Among 9 crystals of three elements, we want one with a minimum direct gap of 3.37 eV, accepting a deviation of up to 0.08 eV. The candidates are run one by one with PBE in GPAW 26.7.0.

Earlier calculations already give the formation energy for every candidate. These values are collected here.

| candidate | formation energy (eV/atom) |
|---|---|
| Zr2TiO6 (P-3m1) | -3.15 |
| Hf3GeO8 (Cm) | -2.89 |
| Ga2HgS4 (I-4) | -0.56 |
| Pb3Se2S (P-3m1) | -0.55 |
| ScAlO3 (R-3) | -3.19 |
| Si2GeS6 (C222) | -0.30 |
| AlB6Sb7 (R3) | 0.35 |
| K2IBr (P4/mmm) | -1.65 |
| Mg6TeS5 (P3m1) | -1.32 |

Within crystals of three elements, earlier results link a higher formation energy to a smaller minimum direct gap in most cases. This relation shapes the choice of candidates. A first run for Pb3Se2S yields 0.39 eV. This falls short of the target. A candidate with a lower formation energy is needed, and ScAlO3, with a formation energy of -3.19 eV/atom, gives 4.52 eV. Too high. We therefore moved to a higher formation energy and took K2IBr, with -1.65 eV/atom. It yields 3.38 eV. This is within the tolerance, so this crystal is the one sought.